## Which of the crystals that contain manganese has the wanted Sommerfeld coefficient

The question is which of 12 crystals that contain manganese has a Sommerfeld coefficient of 1.8 mJ/(K²·mol of atoms), within 0.3 mJ/(K²·mol of atoms). The Sommerfeld coefficient is calculated with PBEsol+DMFT in w2dynamics 1.1.5 on the bands of Quantum ESPRESSO 7.5, one candidate at a time. The geometries come from a prior relaxation with r2SCAN. DMFT describes the paramagnet at 600 K.

The maximum instantaneous d-shell moment for each candidate, from earlier calculations:

| candidate | max. instantaneous moment of a d shell (μB) |
|---|---|
| Mn5C2 (C2/c) | 2.13 |
| MnFe (P4/mmm) | 2.14 |
| Mn2SiGe (P2_1) | 2.23 |
| Mn3Si (Pm-3n) | 2.24 |
| MnN (zinc blende) | 2.32 |
| Mn2Al (I4/mcm) | 2.15 |
| MnSi (CsCl type) | 1.85 |
| MnAl2Re3 (Amm2) | 2.01 |
| MnGa2 (P4/mmm) | 2.41 |
| VMnGaNi (F-43m) | 1.98 |
| TiV3Mn8 (P-4m2) | 2.03 |
| MnAl2 (P4/mmm) | 2.27 |

For crystals that contain manganese, earlier results show a larger Sommerfeld coefficient mostly in those with a larger maximum instantaneous d-shell moment. The search follows this.

1. The search begins with Mn5C2, whose Sommerfeld coefficient is 4.1 mJ/(K²·mol of atoms).
2. That is too high, so the next candidate has a smaller maximum instantaneous d-shell moment: MnAl2Re3, at 2.01 μB. It gives 1.7 mJ/(K²·mol of atoms).

This is the crystal in question. The search is finished after two runs.